Calculations with r2SCAN+D4 in VASP were used to find the biaxial strain in the (001) plane that brings the mean nearest-neighbour distance of LiHO (P4/nmm) to 1.294 Å within 0.001 Å. Within this data set, the setting takes the values -2, -1, 0, +1 and +2 % only.

At 0 %, the first calculation yields 1.291 Å.
It is known that stretching a crystal usually moves its atoms apart. As the value so far is too low, the next run used +2 % and yielded 1.297 Å.
A straight line through the last two runs reaches the target at about +1.0 %. The nearest available setting is +1 %, which gives 1.294 Å.
The result at +1 %, 1.294 Å, lies within the tolerance, so the search ends after three runs.